This search aims to find which of 12 crystals that contain niobium reaches a maximum zone-centre phonon frequency without LO shift of 168 cm⁻¹, to within 30 cm⁻¹. The calculations use MACE-MPA-0 in MACE, one crystal after another. Each candidate's mean nearest-neighbour distance has been calculated before, and those values are collected below.

```
candidate           mean nearest-neighbour distance (Å)
NbAsO4 (P-4m2)                                    2.039
TaNb3AsP3 (Pmm2)                                  2.531
ZrNbGe2O8 (I-4m2)                                 1.831
Ta3Nb3C2S4 (P-3m1)                                2.371
Nb2PtSi2 (Immm)                                   2.490
TaNb (Cmmm)                                       2.840
Mg2NbO4 (Imma)                                    2.018
Sr2NbBiTe6 (P-3m1)                                3.008
Nb2CrN3 (I4/mmm)                                  2.110
NaCaNbBiO6 (F-43m)                                2.215
Ba2NbBiO6 (I4/m)                                  2.222
LiNbSO (Pmm2)                                     2.113
```

The choice is guided by a trend seen in earlier results for crystals that contain niobium: those with a larger mean nearest-neighbour distance mostly have a lower maximum zone-centre phonon frequency without LO shift.

1. First in line is Mg2NbO4, with a calculated maximum zone-centre phonon frequency without LO shift of 628 cm⁻¹.
2. Being too high, the result points towards a larger mean nearest-neighbour distance, so TaNb is tried next. Its mean nearest-neighbour distance is 2.840 Å, and it yields 148 cm⁻¹.

This result is close enough to the target of 168 cm⁻¹, which makes this crystal the one sought.